Runs with CHGNet 0.3.0 in the chgnet package search for the biaxial strain in the (100) plane that brings the in-plane stress of GaCuW2O8 (P2) to 1.515 GPa, within 0.300 GPa. The available settings are -1.5, -0.75, +0.75 and +1.5 %, and nothing in between can be run.

At −1.5 %, the first result is −2.782 GPa. Because more stretching needs more tensile stress, a value that is too low calls for a move toward −0.75 %. There the result is −1.343 GPa. From the last two runs, a linear estimate gives roughly +0.74 %. +0.75 % is the nearest setting on offer, and it yields 1.306 GPa. That is within the tolerance of the target, so the search ends.